To find which of 10 crystals of space group R3 came to a bulk modulus of 227 GPa, within 3 GPa, candidates were calculated singly in VASP with PBEsol.

Below, each candidate is listed with its volume per atom, taken from earlier calculations.

| candidate | volume per atom (Å³) |
|---|---|
| Cd2GeSnO6 | 11.4 |
| Ba2SrAl3Ge3H3 | 20.0 |
| Si3Ge3N8 | 10.4 |
| TaNbMoP3 | 15.0 |
| ScGa2BiO6 | 11.3 |
| Y2GaInO6 | 12.7 |
| Co3NiSi3Ge | 11.0 |
| Mg2HfTiO6 | 10.8 |
| Sc3BiO6 | 12.5 |
| B6PN5 | 6.8 |

The search was guided by a trend seen earlier for crystals of space group R3: where the volume per atom was larger, the bulk modulus was mostly lower.

1. The first candidate was Cd2GeSnO6, whose bulk modulus came out as 169 GPa.
2. Since the value fell short of the target, the next candidate was B6PN5, with a smaller volume per atom of 6.8 Å³. Its result was 317 GPa.
3. Taking a linear estimate through the two latest results, the target corresponded to a volume per atom of about 9.6 Å³. Si3Ge3N8 came nearest with 10.4 Å³ and gave 229 GPa.

This was the crystal sought, and the search ended after three runs.